Here the question is which of 9 crystals of space group Pa-3 that contain sulfur reaches a band gap of 0.41 eV, within 0.10 eV. We answer it by calculating one candidate after another with PBE in CP2K 2026.2.

For every candidate, the mean atomic mass is available beforehand and appears in the table below.

| candidate | mean atomic mass (u) |
|---|---|
| FeS2 | 40.0 |
| ZrS2O6 | 27.9 |
| CdS2 | 58.8 |
| OsS2 | 84.8 |
| SnS2O6 | 31.0 |
| PdS2 | 56.8 |
| HfS2O6 | 37.6 |
| NiS2 | 40.9 |
| RhS2 | 55.7 |

Earlier results indicate that, within crystals of space group Pa-3 that contain sulfur, the band gap is mostly smaller where the mean atomic mass is higher. This trend guides the selection.

We begin with NiS2 and obtain 0.00 eV.

That is too low, so the next candidate has a lower mean atomic mass: HfS2O6, at 37.6 u. It gives 3.89 eV.

That is too high, so the next candidate has a higher mean atomic mass: FeS2, at 40.0 u. It gives 0.36 eV.

With this result, the search has found the crystal it looks for.